This search goes through 12 crystals that contain gallium to find one with a minimum direct gap of 0.505 eV, within 0.100 eV. Candidates are calculated one by one with GLLB-SC, using GPAW. The structures used here are not relaxed with the same method. They were relaxed earlier with PBE.

The table below lists the mean atomic mass of each candidate, which is already known.

\begin{tabular}{lrr}
\hline
candidate & structure & mean atomic mass (u) \\
\hline
Ga4SbAsP2 & Pmm2 & 67 \\
ScGa2BN4 & Pm & 31 \\
Ga5BAs6 & Cm & 67 \\
Ga2AsP & C2/m & 61 \\
AlGa4As5 & Cm & 68 \\
GaAlN2 & Pmn2\_1 & 31 \\
AlGaCu2O4 & C2/m & 36 \\
AlGa3As3P & Amm2 & 61 \\
AlGaIn2As4 & Cm & 78 \\
GaAlAs2 & P-4m2 & 62 \\
GaAlSb2 & P-4m2 & 85 \\
AlGaIn2As4 & Fmm2 & 78 \\
\hline
\end{tabular}

To decide which candidate to try, we use what is known about crystals that contain gallium. Earlier results show that those with a higher mean atomic mass mostly have a smaller minimum direct gap.

Candidate 1 is Ga4SbAsP2, with a calculated minimum direct gap of 0.625 eV.

Too high. Following the rule of thumb, we pick AlGa4As5, with a higher mean atomic mass of 68 u. The result is 0.967 eV.

For AlGa4As5, the value went the wrong way, contrary to the rule of thumb. This shows that the mean atomic mass is not the only factor. We continue. To lower the result, we choose a higher mean atomic mass. The candidate AlGaIn2As4 (Cm) (78 u) gives 0.491 eV.

This matches the target of 0.505 eV within the tolerance, so this crystal is the one we are looking for.